**The pressure that gives GeN2 (Pa-3) a chosen minimum direct gap**

The target is a minimum direct gap of 3.45 eV for GeN2 (Pa-3), within 0.04 eV. The setting to vary is pressure. Each run uses AM05 in VASP 6.6.1. The structures came from an earlier relaxation. That relaxation used r2SCAN. The settings at which a calculation may be performed are restricted to 0, 5, 10, 15 and 20 GPa.

Start at 5 GPa. The result is 3.23 eV.

The value is too low. With one run, the direction is open. A second run at 0 GPa yields 3.02 eV.

The last two runs give a straight line. That line hits the target at roughly 10.2 GPa. So the next run is at 10 GPa. It yields 3.43 eV.

The value is close enough to the target. No further runs are needed.

All runs are collected in the table below. The order is the order of calculation.

| pressure (GPa) | minimum direct gap (eV) |
|---|---|
| 5 | 3.23 |
| 0 | 3.02 |
| 10 | 3.43 |